The task is to find the pressure at which the lattice parameter c of K5NaSe3 (P-62m) reaches 4.521 Å, within 0.040 Å. Calculations with PBE in GPAW answer this. Calculations are available only at 0, 1.5, 3 and 6 GPa.

At 3 GPa, the first run gives 4.310 Å.
A result that is too low calls for a change of setting. The change is chosen because pressure usually shortens the lattice parameters. 0 GPa is taken next. It yields 4.798 Å.
The last two runs define a straight line. It meets the target at about 1.7 GPa. The next run is at 1.5 GPa, the nearest available setting, and gives 4.510 Å.
The result matches the target of 4.521 Å within the tolerance. No further run is needed.